The target is a Young's modulus of 55 GPa, within 8 GPa, among 13 crystals with the rock-salt structure. We evaluate the candidates singly with MACE-MPA-0 in MACE 0.3.16.

The following table collects the mean nearest-neighbour distance of the candidates, taken from earlier calculations.

| candidate | mean nearest-neighbour distance (Å) |
|---|---|
| ScP | 2.66 |
| NaH | 2.43 |
| ZrS | 2.62 |
| SrO | 2.60 |
| TaSi | 2.54 |
| InAs | 2.86 |
| NiH | 1.86 |
| RbH | 3.00 |
| AlTe | 2.94 |
| MgO | 2.13 |
| GeSe | 2.83 |
| KH | 2.83 |
| BaS | 3.23 |

Among crystals with the rock-salt structure, a larger mean nearest-neighbour distance mostly goes with a lower Young's modulus, according to earlier results. The search uses this to pick the next candidate.

We begin with InAs, which gives 71 GPa.

Since the value lies above the target, we choose a larger mean nearest-neighbour distance and calculate RbH (3.00 Å), which gives 25 GPa.

A linear estimate from the last two results suggests a mean nearest-neighbour distance of about 2.91 Å. Among those left, AlTe is closest with 2.94 Å. Its result is 60 GPa.

This crystal is the one the search looks for, so it ends here.